Which of 12 crystals of space group R3 that contain oxygen has a minimum direct gap of 2.00 eV, to within 0.20 eV? To answer this, the minimum direct gap is calculated for individual candidates in turn, using GLLB-SC in GPAW 26.7.0. Structural relaxation was carried out in advance with PBEsol, not with the method used for the values reported here.

Known values of the mean atomic mass for the candidates are as follows.

\begin{tabular}{lr}
\hline
candidate & mean atomic mass (u) \\
\hline
Al2GaInO6 & 33 \\
AlGa3O6 & 33 \\
TiZn2SnO6 & 39 \\
LiPb2BiO6 & 73 \\
AlInO3 & 38 \\
AlGaIn2O6 & 42 \\
ScAl2GaO6 & 26 \\
AlInSn2O6 & 48 \\
AlGa2InO6 & 38 \\
Sc3GaO6 & 30 \\
ScIn3O6 & 49 \\
MgTi2GeO6 & 29 \\
\hline
\end{tabular}

The selection relies on a trend seen in earlier results for crystals of space group R3 that contain oxygen: those with a higher mean atomic mass mostly have a smaller minimum direct gap. The first candidate is ScIn3O6, whose minimum direct gap comes out as 4.36 eV. With the result too high, a candidate with a higher mean atomic mass is selected, namely LiPb2BiO6 at 73 u. It yields 1.95 eV. This crystal matches the target of 2.00 eV within the tolerance. The search ends after two runs.